Target: a lattice parameter c of 6.386 Å for AlP (wurtzite), within 0.010 Å. Variable: share of P replaced by As. Method: PBE in the unnamed plane-wave code. The available settings are limited to 0, 16.7, 66.7, 83.3 and 100 %.

The first run, at 16.7 %, gives 6.423 Å. The result exceeds the target, but one point does not fix the direction. Second run at 0 %: 6.382 Å.

The target is 6.386 Å, and this result is within tolerance. The search ends after two runs. Interpolation between runs puts exactly 6.386 Å at about 1.6 %.